### Setting the lattice parameter c of ZnO (wurtzite) by means of the share of O replaced by S

This section determines the share of O replaced by S at which ZnO (wurtzite) has a lattice parameter c of 5.9223 Å, to within 0.0500 Å, using PBEsol calculations in Quantum ESPRESSO 7.5. I could run the calculations only at the following settings: 0, 25, 50, 75 and 100 %.

My first calculation was made at 25 % and gave 5.4720 Å. As the result was below the target and its direction of change was not yet known, I tried 50 % next and obtained 5.7378 Å. A straight line through the last two runs reaches the target at about 67 %. The nearest available setting is 75 %, and it gave 5.9446 Å. This falls within the tolerance, and the search was complete.